The question is which strain along [001] under uniaxial stress gives W3MoSe8 (Imm2) a transverse strain of -0.55 %, allowing 0.06 %. It is settled by rVV10 calculations in the unnamed code. The data cover the settings -3, -1.5, +1.5 and +3 % and no others.

At +1.5 %, the starting point, the result is -0.30 %. So far the result is too high, and a crystal that is stretched in one direction usually shrinks across it. The search therefore moves to +3 %, which gives -0.59 %. The search is complete after two runs, since the result lies within the tolerance. Interpolation between the runs places an exact -0.55 % at roughly +2.79 %.